## Searching crystals of space group Immm for a chosen degree of spin polarisation near the Fermi level

Among 11 crystals of space group Immm, we look for a degree of spin polarisation near the Fermi level of 33.5 %, within 3.0 %. Calculations with PBE in Quantum ESPRESSO 7.5 handle one candidate at a time. For each candidate, the volume per atom comes from earlier calculations. They are listed below.

```
candidate  volume per atom (Å³)
Ni2Pt                      12.6
Fe3Ni2                     11.5
Zr2VCN2                    11.4
Sc3FeC4                    11.1
Sr3Ni2O5                   13.9
Ni3Pd2                     12.8
Fe2Ni3                     11.3
Hf3V2N5                    10.8
MnFeCo2                    11.6
Ni2Pd                      12.5
Ti2CrN3                     9.3
```

In earlier results for crystals of space group Immm, those with a larger volume per atom mostly had a higher degree of spin polarisation near the Fermi level. This rule shapes which candidate comes next.

The first calculation is for Fe3Ni2. It yields 57.5 %. This is above the target. A candidate with a smaller volume per atom should help, and Hf3V2N5 has one, at 10.8 Å³. Its result is 32.4 %. This crystal is the one the search was looking for.